At which pressure does the volume per atom of YGa2 (P6/mmm) come to 20.069 Å³? The tolerance is 0.090 Å³. Runs are done with r2SCAN in VASP. The choice is limited to 0, 1, 2 and 4 GPa. Runs at other settings are not possible.

Starting point: 0 GPa. Result: 20.806 Å³.

Current value: too high. Since pressure lowers the volume per atom, the search moves toward 1 GPa. The run at 1 GPa gives 20.548 Å³.

The last two points on a straight line give about 2.9 GPa for the target. The run goes to 2 GPa, the nearest option, and gives 20.310 Å³.

Not far enough yet. Going on to 4 GPa gives 19.866 Å³.

The target 20.069 Å³ lies between the results for 2 GPa and 4 GPa. These two are neighbours among the available settings. Both results are outside the tolerance. The closest is 4 GPa, at 19.866 Å³. Linear interpolation puts the target at about 3.1 GPa.